This section looks for the pressure that gives Ti3NbSi2Ge2 (Pmmm) a lattice parameter c of 7.482 Å, allowing a tolerance of 0.003 Å. The calculations were carried out with PBE in CP2K. For this part of the report, the only settings that could be modelled were 0, 2.5, 5 and 7.5 GPa.

The search began with a run at 2.5 GPa, giving 7.516 Å.

It is known that pressure usually shortens the lattice parameters. As the result up to this point was too high, this pointed towards 7.5 GPa, which gave 7.483 Å. This is within the tolerance, so the search ended here.